## A search among crystals that contain lanthanum for a given formation energy

Among 11 crystals that contain lanthanum, a crystal with a formation energy of -3.2059 eV/atom, within 0.1000 eV/atom, is sought. Each candidate is calculated in turn with PBEsol using VASP 6.6.1.

The table lists the volume per atom of the candidates, as obtained in earlier calculations.

\begin{tabular}{lrr}
\hline
candidate & structure & volume per atom (Å³) \\
\hline
RbLaTa2O7 & P4/mmm & 15.25 \\
La4Ni3O10 & I4/mmm & 11.65 \\
LaLuN2 & P4/mmm & 15.76 \\
LaY5Nb2O14 & C2/m & 13.07 \\
LaGaO3 & cubic perovskite & 11.56 \\
LaYTa2O8 & Cm & 15.75 \\
La2MgSiO6 & R-3 & 10.94 \\
La2Ti2O7 & Cmc2\_1 & 12.44 \\
LaZnSn & Ima2 & 25.05 \\
KLaSi4 & Pmmm & 24.46 \\
La2CrO4 & I4/mmm & 12.92 \\
\hline
\end{tabular}

The choice of candidates follows a trend seen in earlier results for crystals that contain lanthanum, where a larger volume per atom mostly goes with a higher formation energy. The search starts with LaGaO3, which gives -2.7605 eV/atom. The result is too high. The next candidate, La2MgSiO6, has a smaller volume per atom (10.94 Å³) and gives -3.3058 eV/atom. This lies inside the tolerance, which identifies this crystal as the one sought.